**How the biaxial strain in the (100) plane sets the density of Mn4Al11 (P-1)**

To find the biaxial strain in the (100) plane for which the density of Mn4Al11 (P-1) equals 4.006 g/cm³ within 0.010 g/cm³, we run a series of PBE calculations in VASP 6.6.1. The choice is restricted to the settings 0, +1.2, +2.4 and +3.6 %, since runs are possible at these values only.

The search begins at 0 %, with a result of 4.073 g/cm³. It is well established that stretching a crystal usually lowers its density. With the current value too high, the sensible next choice is +2.4 %, and it yields 3.935 g/cm³. From a linear estimate based on the last two runs, the target lies at about +1.2 %. Running at +1.2 %, the nearest available setting, yields 4.003 g/cm³. With the result inside the tolerance around the target of 4.006 g/cm³, the search is complete.